Reaching a chosen maximum zone-centre vibration frequency in ZrC (rock salt) by adjusting share of Zr replaced by Hf

Calculations with PET-OMAD-S in UPET 0.3.1 are used to determine the share of Zr replaced by Hf at which the maximum zone-centre vibration frequency of ZrC (rock salt) comes to 554.27 cm⁻¹, within a tolerance of 0.90 cm⁻¹. A run is possible at each of 0, 25, 50, 75 and 100 %, and these are the only settings we can use.

We begin at 0 %, where the calculation yields 544.47 cm⁻¹.

An extreme setting was used for the first run, and the value it produced is too low. This leaves settings on one side only, and the natural next step is 25 %. That run gives 544.63 cm⁻¹.

That step was in the right direction but too small, and a run further along at 75 % yields 553.95 cm⁻¹.

The result is close enough to the target value of 554.27 cm⁻¹ to fall within the tolerance, and the search is complete after three runs.